The question addressed here is what biaxial strain in the (001) plane gives NiSi2 (fluorite) a mean nearest-neighbour distance of 2.3448 Å, to within 0.0007 Å. Each step is a calculation with PBEsol, carried out in VASP. The available settings are limited to -1, 0, +1 and +2 %.

The first run, at 0 %, gives 2.3343 Å.

The current value is too low, and stretching a crystal usually moves its atoms apart. The search therefore continued with +2 %, which produced 2.3447 Å. As this is close enough to the target of 2.3448 Å, no further runs were needed.